The question is which of the 13 crystals of three elements reaches a mean nearest-neighbour distance of 2.84 Å within 0.03 Å. Each candidate gets its own calculation with PBE in VASP.

Known beforehand is the mean atomic mass of every candidate:

| candidate | mean atomic mass (u) |
|---|---|
| ZrVCu6 (Pmm2) | 65 |
| Cu3IBr2 (P-3m1) | 80 |
| TlCuO (Cmme) | 95 |
| Pd2BiSb (P-6m2) | 136 |
| MgSnO3 (R32) | 38 |
| Cs4SnO4 (C2/c) | 79 |
| CrPbO3 (cubic perovskite) | 61 |
| Ta3VS10 (Pmm2) | 65 |
| Si7Ge4C3 (R3m) | 37 |
| RbCuSe (half-Heusler) | 76 |
| Zr2GeSn (P3m1) | 93 |
| LiCuO (I4/mmm) | 29 |
| LaScF6 (P2/m) | 37 |

Among crystals of three elements, those with a higher mean atomic mass mostly have a larger mean nearest-neighbour distance. Earlier results show this. The search uses it.

First comes MgSnO3, with a mean nearest-neighbour distance of 2.06 Å. Since this falls short of the target, the search moves to a higher mean atomic mass. TlCuO has 95 u and gives 2.08 Å. The result is below the target, so a crystal with a higher mean atomic mass comes next. This is Pd2BiSb, with 136 u. Its result is 2.81 Å. This crystal meets the target of 2.84 Å. The search stops here.